Selecting from films that contain oxygen by electron affinity

The question is which of 13 films that contain oxygen reaches an electron affinity of 3.99 eV, with a tolerance of 0.20 eV. Candidates are calculated individually with PBEsol in GPAW.

The following values of the mean nearest-neighbour distance come from earlier calculations on the candidates.

```
candidate	crystal structure	film	mean nearest-neighbour distance (Å)
GeSnO4(010)	P2_1/c	4.9 Å	1.857
Y2TeO6(10-11)	R-3	14.7 Å	1.969
Y2O3(0001)	R-3c	5.0 Å	2.091
KLaTiO4(100)	P4/nmm	9.5 Å	2.100
SrCa2O3(001)	–	14 Å, Sr at the surface	2.386
ZrTiO4(100)	C2	4.9 Å	1.871
CdPbO2(010)	P2_1/m	8.0 Å	2.118
MgSn2O5(001)	Cmcm	5.1 Å	1.958
La2SO2(11-20)	P-3m1	8.0 Å	2.408
Nb2SeCO2(100)	P2_1	10.9 Å	2.018
Mg3Zn5Ge2O10(11-20)	–	8 Å, Ge at the surface	1.978
SiGeO4(100)	P2_1	4.3 Å	1.664
HfO2(001)	Pbca	10.1 Å	2.046
```

The candidates are films that contain oxygen. For such films that contain oxygen, earlier results link a larger mean nearest-neighbour distance with a smaller electron affinity in most cases. The choice relies on this link.

1. The search starts with MgSn2O5(001), which gives 5.70 eV.
2. The value exceeds the target, so the search moves to a larger mean nearest-neighbour distance. CdPbO2(010), at 2.118 Å, gives 3.12 eV.
3. On a linear estimate, the target corresponds to a mean nearest-neighbour distance of about 2.064 Å. Among the candidates not yet tried, HfO2(001) is closest with 2.046 Å. Its result is 3.98 eV.

The value falls inside the tolerance. This is the crystal the search was for.